We sought the biaxial strain in the (11-20) plane at which the Fermi velocity of Ru (hcp) reached 6.75 ×10⁵ m/s to within 0.01 ×10⁵ m/s, using LDA calculations in Quantum ESPRESSO. The search was limited to the settings for which runs were possible, namely -3.6, -2.4, -1.2 and 0 %.

Starting at −3.6 %, we obtained 7.02 ×10⁵ m/s. Because the first run, at an extreme setting, already gave a value that was too high, the search could only move in one direction. −1.2 % came next and gave 6.88 ×10⁵ m/s. A straight line through the last two runs reached the target at about +1.0 %. The nearest available setting was 0 %, which gave 6.75 ×10⁵ m/s. That result lay close enough to the target of 6.75 ×10⁵ m/s, so no further runs were made.